The minimum direct gap of Ga8GeSnO16 (P-1) depends on the biaxial strain in the (010) plane. We look for the biaxial strain in the (010) plane that gives 2.400 eV, within 0.010 eV. For this we run PBEsol+D3 calculations in GPAW. The crystal structures were relaxed beforehand with r2SCAN. The runs are limited to -3, -2, -1 and 0 %.

A first run at 0 % gives 2.166 eV. The first run used the setting at one end of the range, and its result was too low. Only settings on one side of it are left. The next run uses -2 %. It gives 2.327 eV. By a straight line through the last two points, the target lies at about -2.9 %. We run at -3 %, the nearest setting. This gives 2.397 eV. This value is close enough to the target. No further runs are needed.

The following table summarizes each run from the steps above. Rows appear in the order of the calculations.

| strain (%) | minimum direct gap (eV) |
|---|---|
| 0 | 2.166 |
| -2 | 2.327 |
| -3 | 2.397 |